Goal: a density of 12.556 g/cm³, within 0.200 g/cm³, among 12 crystals with the half-Heusler structure that contain bismuth. Candidates are run singly with PET-OMat-S in UPET.

Known mean atomic mass for all candidates is listed below.

| candidate | mean atomic mass (u) |
|---|---|
| ZrCoBi | 119.71 |
| ErNiBi | 144.98 |
| HoPtBi | 189.66 |
| LaPtBi | 180.99 |
| VFeBi | 105.26 |
| LiCuBi | 93.16 |
| GdPtBi | 187.10 |
| HfCoBi | 148.80 |
| TiCoBi | 105.26 |
| LuPtBi | 193.01 |
| NbFeBi | 119.24 |
| MgMnBi | 96.07 |

The choice is guided by earlier results for crystals with the half-Heusler structure that contain bismuth: where the mean atomic mass is higher, the density is mostly higher as well.

Starting with NbFeBi, the calculated density is 10.509 g/cm³. HfCoBi follows, chosen for its higher mean atomic mass of 148.80 u. Result: 12.461 g/cm³. That meets the target within the tolerance. This crystal is the one sought, and the search ends here.